The aim was to find the pressure at which the lattice parameter a of NbCu6Mo (P-6m2) reached 5.34 Å, within 0.01 Å. This was answered with r2SCAN calculations in VASP 6.6.1. Only the settings 0, 2, 4 and 8 GPa were available for the runs.

At 0 GPa, the first run gave 5.38 Å. Because pressure usually shortens the lattice parameters and the value so far was too high, the setting 2 GPa was tried next. It gave 5.36 Å. The last two runs, joined by a straight line, met the target near 4.0 GPa. The next run used 4 GPa, as near as was available, and gave 5.34 Å. This was close enough to 5.34 Å, and the search was closed after three runs.